MACE-MPA-0 calculations in MACE 0.3.16, one candidate at a time, are used to find which of 15 crystals that contain tantalum has a formation energy of -2.295 eV/atom to within 0.100 eV/atom.

From earlier calculations, the mean nearest-neighbour distance of each candidate is known:

| candidate | mean nearest-neighbour distance (Å) |
|---|---|
| TaNb3B3C (R3m) | 2.28 |
| Sr2TaAlO6 (C2/m) | 2.11 |
| TaAl2Co3 (Pmma) | 2.53 |
| LaTaGe2O6 (C2/m) | 2.03 |
| TaNbH2O6 (C2/c) | 1.50 |
| Ta5NbFe2S12 (P321) | 2.37 |
| TaSbP2O10 (P4mm) | 1.76 |
| K2SrTa2O7 (I4/mmm) | 2.17 |
| HfTi2TaSi4 (Pmmm) | 2.60 |
| HfTaSi2 (P4/mmm) | 2.61 |
| TaNb3Se8 (Cmmm) | 2.55 |
| TaMn2 (P6_3/mmc) | 2.50 |
| Ta2NbRu3 (P4/mmm) | 2.72 |
| TaSi4Ge4C (Imm2) | 2.26 |
| CaTa2Pb2 (P4/nmm) | 2.97 |

For crystals that contain tantalum, earlier results link mean nearest-neighbour distance and formation energy: where the mean nearest-neighbour distance is larger, the formation energy is mostly higher as well. This sets the order of the search.

1. The first candidate is HfTi2TaSi4. Its formation energy comes out as -0.427 eV/atom.
2. Too high. LaTaGe2O6, whose mean nearest-neighbour distance is 2.03 Å, is smaller in mean nearest-neighbour distance and gives -2.360 eV/atom.

That is within the tolerance around the target of -2.295 eV/atom, so this crystal is the answer. The search took two runs.